# Which of the chlorine-doped crystals has the wanted substitution energy

We look for a crystal among 15 chlorine-doped crystals with a substitution energy of 10.4 eV. A result within 0.1 eV counts. Each candidate is calculated on its own with r2SCAN in the unnamed code. The following table gives the change in volume per atom of every candidate, taken from earlier calculations.

| candidate | crystal structure | defect | change in volume (%) |
|---|---|---|---|
| ZnCu2GeS4 | Pmn2_1 | Cl-doped, cell of 32 atoms | 1.7 |
| Zn2CdS3 | I-4m2 | Cl-doped, cell of 30 atoms | 2.2 |
| BaScCuSe3 | Cmcm | Cl-doped, cell of 36 atoms | 0.2 |
| La2CuO4 | I4/mmm | Cl-doped, cell of 35 atoms | 2.8 |
| In2CO | P3m1 | Cl-doped, cell of 36 atoms | 3.7 |
| La4Se3S | Pm-3m | Cl-doped, cell of 32 atoms | 0.3 |
| Sc2SeO2 | I4/mmm | Cl-doped, cell of 25 atoms | 0.0 |
| Al2O3 | R-3c | Cl-doped, cell of 40 atoms | 5.7 |
| Cd8Se3S5 | P3m1 | Cl-doped, cell of 48 atoms | 1.3 |
| Ta2O5 | Cmmm | Cl-doped, cell of 28 atoms | 2.9 |
| Zn3Cd3TeSe5 | P3m1 | Cl-doped, cell of 36 atoms | 2.1 |
| Ti7WC4 | R3m | Cl-doped, cell of 24 atoms | 2.3 |
| SrCa2Cu3O6 | Cmmm | Cl-doped, cell of 24 atoms | 5.8 |
| HfCu2Se3 | C2/m | Cl-doped, cell of 24 atoms | 0.3 |
| ZnAg2SiS4 | Pc | Cl-doped, cell of 32 atoms | 2.2 |

For chlorine-doped crystals, earlier results show that the change in volume per atom and the substitution energy mostly rise together. So a larger change in volume per atom points to a higher substitution energy. I chose candidates with this in mind.

The search begins with Cl-doped HfCu2Se3. Its substitution energy is 0.9 eV. That value is too low. We move to a larger change in volume per atom and take Cl-doped Al2O3, whose change in volume per atom is 5.7 %. The result is 10.4 eV. This result is within the tolerance, so the search is over. This is the crystal we wanted.